**A search over pressure for a target mean nearest-neighbour distance in PbTe (rock salt)**

The question is at which pressure the mean nearest-neighbour distance of PbTe (rock salt) reaches 3.207 Å, within 0.002 Å. We answer it with PET-OMAD-S calculations in UPET 0.3.1. For this question, only the settings 0, 0.5, 1 and 2 GPa are open to us in the runs.

We start at 0 GPa and obtain 3.220 Å. Known from physics: pressure usually brings the atoms closer together. With the current value too high, the search moves to 1 GPa and obtains 3.197 Å.

A straight line through the two latest points gives about 0.57 GPa. We run the nearest available setting, 0.5 GPa, and get 3.208 Å. This lies within the tolerance around the target of 3.207 Å, so the search ends after three runs.